Calculations with PBEsol, run in VASP, were set up to find the biaxial strain in the (10-10) plane at which the volume per atom of Ti3Nb2Al3 (P6_3/mcm) reached 16.82 Å³, give or take 0.02 Å³. Only a fixed set of settings was available for the simulations: -1.5, -0.75, 0, +0.75 and +1.5 %.

The first run, at 0 %, gave 16.94 Å³. The value so far was too high. Since stretching a crystal usually gives it more volume, the next run used -0.75 %, which gave 16.83 Å³. This result fell within the tolerance, so no further runs were needed. In all, the search took two runs.